# Control of density in TiCrN2 (P4/mmm) by strain along [001] under uniaxial stress

For TiCrN2 (P4/mmm), we seek the strain along [001] under uniaxial stress that yields a density of 5.76 g/cm³ to within 0.01 g/cm³, by means of PBE calculations in GPAW. No settings other than -3, -2, -1 and 0 % were included in the calculations.

A first run is performed at 0 % and gives 5.73 g/cm³. The present value is too low. Because stretching a crystal usually lowers its density, the appropriate next setting is −1 %, and this yields 5.77 g/cm³.

This value meets the target within the tolerance, and no further calculations are required. Interpolating between the calculated points, the target of 5.76 g/cm³ itself would be attained at about −0.75 %.